We search for the pressure at which the mean nearest-neighbour distance of K3LiO2 (Pn-3m) reaches 2.60 Å within 0.01 Å, computing each run with PET-OMat-S in UPET. Runs are possible only at 0, 4, 8, 12 and 16 GPa, and the search therefore stays within this set.

Starting at 0 GPa, we find 2.69 Å. The current value is too high. Since pressure usually brings the atoms closer together, the search moves to 8 GPa, which gives 2.54 Å. A straight line through the two latest runs points to about 4.8 GPa. The closest available setting, 4 GPa, returns 2.60 Å. This is close enough to the target of 2.60 Å, and the protocol ends after three runs.